The surface energy of 11 films that contain tin is calculated one by one with PBE in VASP until one comes to 1.4 J/m² within 0.1 J/m².

Earlier calculations provide the mean nearest-neighbour distance for all candidates, as shown here.

```
candidate       crystal structure    film  mean nearest-neighbour distance (Å)
NiAuSn2(10-10)              P-3m1  10.9 Å                               2.6299
ZnPtSn2(10-10)              P-3m1  11.4 Å                               2.6683
IrSnO4(100)                  Cmmm  10.0 Å                               1.9988
Sn2Sb2Se5(010)                 Cm   5.9 Å                               2.6557
Ni3Cu2Sn2(001)               C2/m   4.8 Å                               2.4245
PdSn(010)                    Pnma   6.0 Å                               2.6776
Sc2Ni2Sn(100)              P4/mbm  10.7 Å                               2.5970
SnPbSeS(11-20)                R3m   4.3 Å                               2.6951
Ni2AuSn(110)              Heusler   4.4 Å                               2.6209
CuAg2Sn(100)               Pmn2_1   9.5 Å                               2.8189
MgNi2Sn(110)              Heusler   4.4 Å                               2.5729
```

In earlier results for films that contain tin, those whose mean nearest-neighbour distance is larger mostly have a lower surface energy. The selection follows this rule, restricted to films that contain tin.

First candidate: PdSn(010), giving 1.0 J/m². The result falls short of the target. Next is Ni3Cu2Sn2(001), whose mean nearest-neighbour distance is smaller at 2.4245 Å, and it gives 1.1 J/m². The next candidate, IrSnO4(100), has a smaller mean nearest-neighbour distance of 1.9988 Å and gives 1.4 J/m². The search stops here, since this crystal meets the target. Total: three runs.